Which of these 10 crystals that contain tellurium has a Fermi velocity of 3.64 ×10⁵ m/s, give or take 0.09 ×10⁵ m/s? One candidate at a time, LDA calculations in VASP answer that. Structures came from an earlier relaxation with PBE. Already known for every crystal is the mean atomic mass, given in the table below.

```
candidate  structure  mean atomic mass (u)
MnFeTe2        P-3m1                    91
MnCdTeSe        P3m1                    93
NiPdTeSe        P3m1                    93
NiPtTe2        P-3m1                   127
Pd2TeSe        P-6m2                   105
NiTe2      CdI2 type                   105
MnNiTeSe        P3m1                    80
RbMnTe2        I-4m2                    99
MnCrTe2          R3m                    91
MnZnTeSe        P3m1                    82
```

Earlier results for crystals that contain tellurium show that those with a higher mean atomic mass mostly have a higher Fermi velocity, which helps guide the choice. Starting with Pd2TeSe, the result is 4.97 ×10⁵ m/s. To bring the value down, MnFeTe2 is next, as its mean atomic mass is lower (91 u). The result is 3.01 ×10⁵ m/s. The value falls short, so the choice falls on MnCdTeSe, which has a higher mean atomic mass of 93 u. It gives 3.02 ×10⁵ m/s. With the last result too low, RbMnTe2 follows (mean atomic mass 99 u, which is higher), and it gives 3.60 ×10⁵ m/s. Close enough: this is the crystal that was wanted.